The aim was to find which of 12 crystals of three elements had a formation energy of -1.11 eV/atom, within 0.10 eV/atom. The formation energy was calculated with PBEsol in VASP, one candidate at a time.

Before the search, the mean nearest-neighbour distance of each candidate was known from earlier calculations. The values were these.

| candidate | structure | mean nearest-neighbour distance (Å) |
|---|---|---|
| ZrHfO4 | P2_1 | 2.0755 |
| CaZn3O4 | Amm2 | 1.9823 |
| Zr5P3C2 | R-3m | 2.4633 |
| K2NaP | P6_3mc | 3.0255 |
| MgTaO3 | cubic perovskite | 2.1478 |
| Hf3Ti3N4 | R32 | 2.1340 |
| MgCu2Te3 | P3m1 | 2.5744 |
| MgNiSb | half-Heusler | 2.6040 |
| AlTlAs2 | P4/mmm | 2.7834 |
| HfGeO4 | P4/nbm | 1.8569 |
| Al4InSb5 | R3m | 2.6810 |
| NaIO3 | P2_13 | 1.9485 |

Since earlier results for crystals of three elements had mostly paired a larger mean nearest-neighbour distance with a higher formation energy, this relation was used to pick the next candidate.

The search started with CaZn3O4, for which the result was -1.78 eV/atom.

A result that low called for a larger mean nearest-neighbour distance. The next candidate, MgTaO3, with a mean nearest-neighbour distance of 2.1478 Å, gave -2.33 eV/atom.

The result for MgTaO3 moved away from the target, against the rule of thumb, so the mean nearest-neighbour distance was not all that counted. The search went on. A result that low called for a larger mean nearest-neighbour distance. The next candidate, MgCu2Te3, with a mean nearest-neighbour distance of 2.5744 Å, gave -0.21 eV/atom.

A linear estimate from the last two results placed the target near a mean nearest-neighbour distance of 2.3933 Å. The closest remaining candidate was Zr5P3C2, at 2.4633 Å, which gave -1.19 eV/atom.

This was the crystal that had been looked for, and the search ended.